Using PBEsol in GPAW 26.7.0, we search for the biaxial strain in the (001) plane at which NaHO (Cmcm) has a band gap of 2.75 eV, to within 0.02 eV. Calculations are available only at 0, +1.5, +3 and +4.5 %.

At 0 %, the first calculation yields 3.02 eV. Because the first run, at the end of the range, produced a value above the target, the search continued on the only side left. The run at +1.5 % gave 2.88 eV. A straight line through the last two runs reaches the target at about +2.9 %. The nearest available setting, +3 %, gives 2.76 eV. The result meets the target of 2.75 eV within the tolerance, ending the search after three runs.